To locate the biaxial strain in the (001) plane that brings the mean nearest-neighbour distance of NbMoN2 (Pmm2) to 2.214 Å (tolerance 0.002 Å), we carried out a series of optB88-vdW calculations with VASP. Calculations are available only at the following settings: -3.6, -2.4, -1.2 and 0 %.

We began at -3.6 %, which yields 2.167 Å. Because stretching a crystal usually moves its atoms apart, a value that is too low indicates on which side the target lies. The next run was therefore made at -2.4 % and yielded 2.182 Å. Drawing a straight line through the two most recent runs gives an estimate of about +0.2 %. The nearest setting available is 0 %, which yields 2.213 Å. The tolerance is thus satisfied, and the search terminates after three runs.